Which of 9 crystals that contain vanadium has a formation energy of -2.150 eV/atom, within 0.070 eV/atom? The candidates were calculated one at a time with PBEsol in the unnamed code to answer this. Earlier calculations give the mean nearest-neighbour distance of every candidate, and these values are collected in the following table.

| candidate | mean nearest-neighbour distance (Å) |
|---|---|
| VReSi4 (C2/m) | 2.5226 |
| VCd3 (I4/mmm) | 2.9600 |
| Hf2Nb2VC5 (R3m) | 2.2059 |
| NbVN (P3m1) | 2.0446 |
| VWO4 (P2_1/m) | 1.9177 |
| VRh3 (P6_3/mmc) | 2.6294 |
| TaVN (P4/nmm) | 2.1059 |
| VPbN2F2 (Pm) | 1.9645 |
| V3RuO8 (Cmmm) | 1.8989 |

Since earlier results for crystals that contain vanadium mostly pair a larger mean nearest-neighbour distance with a higher formation energy, candidates were chosen with this in mind. The search begins with VReSi4, which gives a formation energy of -0.544 eV/atom. Being too high, the result leads to V3RuO8, a candidate with a smaller mean nearest-neighbour distance of 1.8989 Å. Its calculation gives -2.112 eV/atom. The value is close enough to -2.150 eV/atom to identify this crystal as the one sought, after two runs.